**Searching crystals of space group P6_3/mmc for a target minimum direct gap**

The aim is to find, among 10 crystals of space group P6_3/mmc, a crystal with a minimum direct gap of 0.95 eV, accepted within 0.07 eV. Each candidate is calculated separately with PW91, using SIESTA 5.4.2. The table below lists the volume per atom of each candidate, taken from earlier calculations.

```
candidate  volume per atom (Å³)
SnO2                     30.587
ScN                      13.557
InCuO2                   14.430
NaNbS2                   18.275
AlInO3                   11.382
SiO2                     17.655
Na3P                     23.903
GeO2                     21.959
GaCuO2                   11.430
ScInO3                   13.275
```

For crystals of space group P6_3/mmc, earlier results indicate that the minimum direct gap is mostly smaller where the volume per atom is larger. The search uses this to decide which candidate to try.

For the first candidate, GaCuO2, the calculation gives 1.41 eV. The result is above the target. The search therefore moves to a crystal with a larger volume per atom, ScN (13.557 Å³), which gives 1.15 eV. By a straight line through the two latest results, the target lies near a volume per atom of 15.193 Å³. So next is InCuO2, at 14.430 Å³: 0.49 eV. The search over three runs did not find the crystal it was looking for. Based on the guiding rule and the values obtained, its volume per atom should lie between 13.557 Å³ and 14.430 Å³. No untried candidate falls in this window. The value closest to the aim was 1.15 eV, for ScN.